**Search among crystals of space group Fm-3m for a target maximum zone-centre phonon frequency without LO shift**

Sought: one of 11 crystals of space group Fm-3m with a maximum zone-centre phonon frequency without LO shift of 141 cm⁻¹, within 30 cm⁻¹. Candidates are calculated one at a time with SevenNet-0 in SevenNet 0.13.0. Each candidate is listed with its known mean atomic mass:

| candidate | mean atomic mass (u) |
|---|---|
| K2GaCuCl6 | 42.42 |
| K2TaNbS6 | 54.44 |
| Zr3Sn | 98.10 |
| La2HfCuS6 | 71.22 |
| BaSrZr2O6 | 50.34 |
| RbK2BiI6 | 113.40 |
| Mg2ZrHfO6 | 41.43 |
| ZrTiPb2O6 | 64.95 |
| LaTaSn2O6 | 65.33 |
| CaMoPb2O6 | 64.64 |
| Ca2MgSO6 | 23.25 |

The choice is guided by earlier results for crystals of space group Fm-3m: a higher mean atomic mass usually comes with a lower maximum zone-centre phonon frequency without LO shift.

CaMoPb2O6 is calculated first and gives 792 cm⁻¹. Too high. Next is a crystal with a higher mean atomic mass: RbK2BiI6, at 113.40 u. It gives 125 cm⁻¹. That is close enough to the target, and this crystal is the one looked for.